One of 15 crystals of four elements is to be found whose Young's modulus is 268 GPa, to within 10 GPa. PET-MAD-S 1.6 calculations in UPET 0.3.1 treat one candidate at a time.

Table: volume per atom for each candidate, from earlier calculations.

```
candidate   structure  volume per atom (Å³)
Cs2AgBiSb2      P-4m2                 39.86
WSiGe4O8         P2/m                 13.17
Y2ScZn8In        Pmm2                 18.53
ZnCd2HgSe4         Pc                 27.39
GaIn2BiSb2         Cm                 33.93
HfNbVN3          I4mm                 10.61
ZrHfGe2O8         I-4                 10.39
Ta2NbW3C5          P1                 11.33
CuPtIrRu         P3m1                 13.86
Nb2Mo2P3C        P3m1                 14.02
CsRbSnF6         P3m1                 18.05
Hg4PTe2Br        Pmm2                 33.29
Cd6TeSe2S3     P4/mmm                 22.54
AlIn3Sb3As       Pmmm                 25.68
Cd3PtTeSe3     P4/mmm                 22.79
```

Since earlier results for crystals of four elements mostly pair a larger volume per atom with a lower Young's modulus, the search is guided by the volume per atom.

The first candidate is Cs2AgBiSb2. Its Young's modulus comes out as 19 GPa. The result is below the target. A smaller volume per atom is needed, so Cd6TeSe2S3 (22.54 Å³) comes next and gives 81 GPa. To raise the result, the next crystal has a smaller volume per atom: ZrHfGe2O8, 10.39 Å³, giving 261 GPa. This crystal meets the target 268 GPa, and the search ends.